## Which biaxial strain in the (10-10) plane gives HfMoN2 (P-3m1) the wanted in-plane stress

The goal is the biaxial strain in the (10-10) plane that brings the in-plane stress of HfMoN2 (P-3m1) to 9.67 GPa, with a tolerance of 1.00 GPa. The runs use PBE in the unnamed code. The available runs cover -1.6, -0.8, +0.8 and +1.6 % and no other settings.

The first run, at -1.6 %, gives -10.54 GPa. The value so far is too low. Since more stretching needs more tensile stress, the search moves to -0.8 %, which gives -5.18 GPa. A linear estimate from the last two runs puts the target near +1.42 %. We run at +1.6 %, the closest available setting, and obtain 9.65 GPa. That is within the tolerance, which ends the search after three runs.